Calculations with PBE+D3 in VASP 6.6.1 were run one candidate at a time to find which of 16 crystals that contain cadmium gives a band gap of 1.936 eV within 0.080 eV. The geometries used were taken from prior relaxations with PBE. The mean atomic mass of each candidate was already known and is listed below.

```
candidate	structure	mean atomic mass (u)
Cd5Se2S3	Cm	82
MgZn6CdO8	Cm	41
Zn3CdO4	Cm	47
Cd2SeS	R-3m	84
CdSeO4	Cmcm	43
Cd6HgTe7	R3m	126
CdO	zinc blende	64
Zn2CdS3	I-4m2	57
Zn2CdO3	Cmc2_1	49
Mg2CdO3	P-3m1	35
Cd2SnO4	Pbam	58
MgCdTe2	R3m	98
Mg2ZnCdO4	Amm2	36
MgCdSe2O8	C2/m	35
Zn3Cd2Se2S3	Cm	68
CdSbS2Cl	Pnma	67
```

For crystals that contain cadmium, earlier results indicated that the band gap was mostly smaller where the mean atomic mass was higher. The search made use of this.

The initial candidate, CdSeO4, yielded a band gap of 1.755 eV.

Since the value fell short of the target, Mg2CdO3 was chosen for its lower mean atomic mass of 35 u. The result was 1.929 eV.

This crystal satisfied the criterion, and the search was closed.